# Finding the strain along [0001] under uniaxial stress that gives AlGa3P4 (P3m1) a target minimum direct gap

The minimum direct gap of AlGa3P4 (P3m1) depends on the strain along [0001] under uniaxial stress, and PBEsol runs in VASP 6.6.1 are used to find where it reaches 1.542 eV, within 0.010 eV. Calculations can be performed at -2, -1, 0, +1 and +2 % only.

At 0 %, the first run yields 1.429 eV. Too low, but a single run cannot show which way to move. The second run, at −1 %, yields 1.348 eV.

The linear estimate from the last two runs is about +1.4 %. The run at +1 %, the closest available setting, gives 1.498 eV. The last two runs define a straight line that meets the target at about +1.6 %. The nearest possible setting, +2 %, yields 1.541 eV. This value is close enough to the target, and the search stops here.